## Finding the right share of F replaced by Cl for the volume per atom of CaF2 (Pnma)

You wanted to know what share of F replaced by Cl brings the volume per atom of CaF2 (Pnma) to 19.198 Å³, give or take 0.500 Å³. I ran PBEsol calculations in the unnamed code to find out. We can run at 0, 12.5, 62.5, 75 and 100 %, but not at anything in between or beyond those.

The first run, at 12.5 %, gave 15.201 Å³.

Too low, then, though from one point there's no telling which way to go. I therefore did a second run at 75 %, which came out at 20.698 Å³.

Drawing a straight line through the last two results gives about 58 % for the target. The closest setting I could use was 62.5 %, and there the result was 19.198 Å³.

That falls within the tolerance, so no further runs were needed.